C-axis Drude plasma energy among crystals of space group P3m1

The search looks among 13 crystals of space group P3m1 for one with a c-axis Drude plasma energy of 3.3 eV ± 0.2 eV. Candidates are calculated one by one with PBE in GPAW 26.7.0. Earlier calculations already provide the Fermi velocity for each candidate. These values are:

| candidate | mean Fermi velocity (×10⁵ m/s) |
|---|---|
| AlNiPt | 4.439 |
| NbAlC2 | 4.152 |
| AlCoPt | 2.887 |
| AlCuPt | 6.919 |
| ZrWGe | 3.581 |
| VMoC | 4.498 |
| NbSiC2 | 2.946 |
| TaWGe | 4.497 |
| TaWC | 6.568 |
| TiCrC | 1.754 |
| TiWC | 2.187 |
| TaWN | 6.007 |
| CrMoC | 4.155 |

Earlier results show a trend for crystals of space group P3m1. Those whose Fermi velocity is higher mostly have a higher c-axis Drude plasma energy, and this guides the selection.

Candidate 1, NbSiC2, yields 4.4 eV. Above target, so the search moves to TiWC, with a lower Fermi velocity (2.187 ×10⁵ m/s), and obtains 1.8 eV. Joining the last two results by a straight line gives a Fermi velocity of roughly 2.625 ×10⁵ m/s. Among those left, AlCoPt is nearest at 2.887 ×10⁵ m/s. It yields 3.2 eV. With this result the crystal in question is found, after three runs.